This page tracks a search for the biaxial strain in the (0001) plane that brings the band gap of ZnCdSi2O6 (R3) to 2.68 eV within 0.03 eV, with each run done in VASP at the PBEsol level. Runs are only possible at the following settings: 0, +1.5, +3 and +4.5 %.

A first run at +4.5 % comes out at 2.46 eV.

The first run used the setting at the very end of the range, and its result came out too low. That leaves only the settings on one side of it, so the next run used +3 %, which gave 2.69 eV. This meets the tolerance, and the search is finished.